The task: find, among 10 films with (110) faces, a crystal whose electron affinity comes within 0.10 eV of 5.00 eV. GPAW computes one candidate after the other with PBEsol.

Earlier work has calculated the band gap for all candidates. The table lists them.

```
candidate     crystal structure    film  band gap (eV)
LaSO(110)                  Cmce  10.7 Å           1.71
Pb3SeS2(110)             I4/mmm   6.0 Å           1.33
Cu4SeO(110)               P-43m   6.6 Å           0.60
GaAlAs2(110)              I-42d   6.0 Å           0.19
HgS(110)            zinc blende  16.7 Å           0.28
BeSe(110)           zinc blende   7.3 Å           2.43
CsKSe(110)         half-Heusler   5.7 Å           1.80
GeSe2(110)                 Pa-3   4.8 Å           0.83
ScAlN2(110)              P4/mmm   8.6 Å           1.28
InBi(110)           zinc blende   4.8 Å           0.75
```

Among films with (110) faces, a larger band gap mostly goes with a smaller electron affinity, according to earlier results. The search uses this to pick its next candidate.

For CsKSe(110), the first candidate, the calculation returns 1.39 eV.

That is too low, so we pick a crystal with a smaller band gap: GaAlAs2(110), with 0.19 eV. It gives 5.02 eV.

With that, the search finds its crystal and ends.